**Exercise: finding a wanted minimum direct gap among crystals that contain fluorine**

Exercise: search 15 crystals that contain fluorine for a minimum direct gap of 5.21 eV. The tolerance is 0.40 eV. We calculate one candidate at a time with GLLB-SC in GPAW. Before these calculations, all structures had been relaxed with r2SCAN. Each candidate's mean atomic mass is given below. These values are known before the search begins.

```
candidate,mean atomic mass (u)
K2GeF6 (Fm-3m),29.42
KSrCO3F (P-6m2),29.39
AsF3 (Fm-3m),32.98
KMgF3 (cubic perovskite),24.08
SrCdPF (P4/nmm),62.50
MgF2 (Pa-3),20.77
CsPbF3 (cubic perovskite),79.42
Hg2IF (I4mm),136.77
Rb2GeF6 (Fm-3m),39.73
BaAlBO3F2 (P-62c),32.64
YOF (R-3m),41.30
GeClF (P4/nmm),42.36
CsF (rock salt),75.95
BaZnF4 (Cmc2_1),46.45
Li3InF6 (Fm-3m),24.96
```

Among crystals that contain fluorine, a higher mean atomic mass mostly goes with a smaller minimum direct gap. This is known from earlier results. It helps us choose the next candidate.

The first candidate is KMgF3. Its minimum direct gap comes out as 13.34 eV. We are above the target. We therefore move to a higher mean atomic mass. The candidate CsPbF3 has 79.42 u and gives 5.23 eV. This lies within the tolerance. The search therefore stops at this crystal.